## Target lattice thermal conductivity at 300 K among crystals that contain gallium

The question is which of 10 crystals that contain gallium reaches a lattice thermal conductivity at 300 K of 8.6 W/(m K), within 2.0 W/(m K). I compute the candidates one by one with PET-OMat-S in UPET.

The transverse speed of sound of each candidate is known from earlier calculations and is listed below.

```
candidate   structure  transverse speed of sound (km/s)
AlGa2AsP2       I-4m2                              3.41
Ga3In5Sb8       I-4m2                              1.92
GaBP2           P-4m2                              4.51
Ga2InP3          Imm2                              3.08
ScAlGa2N4       P-4m2                              4.12
ScAlGa2N4       P-42m                              4.09
AlGa2As2P        P3m1                              3.13
AlGa2InSb4       Amm2                              2.19
GaIn2Cu3O6       C2/m                              2.71
Ga2BSbAs2        P3m1                              2.92
```

For crystals that contain gallium, a higher transverse speed of sound has mostly gone with a higher lattice thermal conductivity at 300 K in earlier results, and this guided my choice.

1. Starting with AlGa2InSb4, I obtain a lattice thermal conductivity at 300 K of 11.4 W/(m K).
2. The result is too high. I move to a lower transverse speed of sound and try Ga3In5Sb8 (1.92 km/s), which gives 7.6 W/(m K).

So this crystal is the one I was looking for, found after two runs.